### Adjustment of the pressure to reach a chosen maximum zone-centre phonon frequency without LO shift for YGa5Co (P4/mmm)

Target: a maximum zone-centre phonon frequency without LO shift of 259 cm⁻¹ for YGa5Co (P4/mmm), within 2 cm⁻¹. The setting varied is pressure, and each run is carried out with PET-MAD-S 1.6 in UPET 0.3.1. Calculations can be carried out only at 0, 1.5, 3 and 6 GPa, so any answer is restricted to these settings.

Starting at 0 GPa gives a value of 249 cm⁻¹.

With the first run at the limit of the range giving too low a value, the remaining settings all lie on one side of it. Of these, 3 GPa is taken next. The result is 266 cm⁻¹.

A linear estimate from the last two results puts the target at roughly 1.8 GPa, so the next run is at 1.5 GPa. It gives 258 cm⁻¹.

As this falls within the tolerance, the search is complete after three runs.